Question: at which biaxial strain in the (10-10) plane does the mean nearest-neighbour distance of InAlN2 (P3m1) reach 1.922 Å, within 0.002 Å? The answer is obtained from PBEsol calculations in Quantum ESPRESSO. Calculations are available only at -3.6, -2.4, -1.2 and 0 %.

Starting at 0 %, the value obtained is 1.954 Å. The result is too high. The next setting, -1.2 %, was taken on the side indicated by the fact that stretching a crystal usually moves its atoms apart. It gave 1.943 Å. A straight line through the last two runs reaches the target at about -3.5 %. The nearest available setting is -3.6 %, which gives 1.922 Å. This satisfies the tolerance for the target value 1.922 Å, and the search ends after three runs.

Below, each run described above appears in the order it was made.

<table>
<tr><th>strain (%)</th><th>mean nearest-neighbour distance (Å)</th></tr>
<tr><td>0</td><td>1.954</td></tr>
<tr><td>-1.2</td><td>1.943</td></tr>
<tr><td>-3.6</td><td>1.922</td></tr>
</table>